The task was to find, among 13 crystals of space group R3m that contain sulfur, one whose Debye temperature was 190 K within 7 K. Candidates were calculated one at a time with PBEsol in VASP 6.6.1. Each candidate's mean atomic mass, known beforehand, is listed here.

| candidate | mean atomic mass (u) |
|---|---|
| NiS | 45.4 |
| GeS | 52.3 |
| Zn2HgS3 | 71.3 |
| ZnHgS2 | 82.5 |
| Cd3HgSe3S | 100.8 |
| SnPbSeS | 109.2 |
| MgZnCd2S4 | 55.3 |
| Zn3Cd2Se2S3 | 67.5 |
| Zn4HgS5 | 62.2 |
| MgCdS2 | 50.2 |
| Zn3CdHgS5 | 66.9 |
| CdHgS2 | 94.3 |
| Cd5TeSeS3 | 86.5 |

Earlier results for crystals of space group R3m that contain sulfur showed that those with a higher mean atomic mass mostly had a lower Debye temperature, and this guided the choice.

The Debye temperature of ZnHgS2, the first candidate, was 227 K.

The result was above the target, so CdHgS2 came next, at a higher mean atomic mass of 94.3 u. It gave 187 K.

This was the crystal the search had been looking for, found after two runs.